Screening of films that contain carbon for a chosen work function

The question is which of 10 films that contain carbon has a work function of 4.85 eV, within 0.05 eV. The work function is calculated with PBEsol in GPAW, one candidate at a time.

Input data: the mean nearest-neighbour distance of each candidate, from earlier calculations.

| candidate | crystal structure | film | mean nearest-neighbour distance (Å) |
|---|---|---|---|
| Ti2SiC(100) | Imm2 | 7.3 Å | 2.0949 |
| Si2PbC3(11-20) | P3m1 | 4.9 Å | 1.8506 |
| HfTa2C3(001) | Cmcm | 4.5 Å | 2.1632 |
| Ti2CO(11-20) | R-3m | 7.5 Å | 2.0394 |
| ZrNbC2(10-10) | R-3m | 5.6 Å | 2.0669 |
| ZrTa2C3(10-10) | P-3m1 | 5.5 Å | 2.0397 |
| Ge3C(11-20) | P-6m2 | 5.4 Å | 2.0857 |
| ScNbC2(10-10) | R-3m | 5.5 Å | 2.0488 |
| TaNbC2(11-20) | P-6m2 | 7.6 Å | 2.1295 |
| VGaC2(11-20) | P3m1 | 6.7 Å | 1.8796 |

Earlier results for films that contain carbon show a trend. Those with a larger mean nearest-neighbour distance mostly have a smaller work function. This guides the choice of candidates. Run 1: ZrTa2C3(10-10). Result: 4.55 eV. Since the value is too low, Ti2CO(11-20) follows. Its mean nearest-neighbour distance of 2.0394 Å is smaller. The calculation gives 3.26 eV. Against expectation, Ti2CO(11-20) moved the result away from the target. The mean nearest-neighbour distance does not explain everything. Since the value is too low, Si2PbC3(11-20) follows. Its mean nearest-neighbour distance of 1.8506 Å is smaller. The calculation gives 4.84 eV. This crystal is the one sought. The search ends after three runs.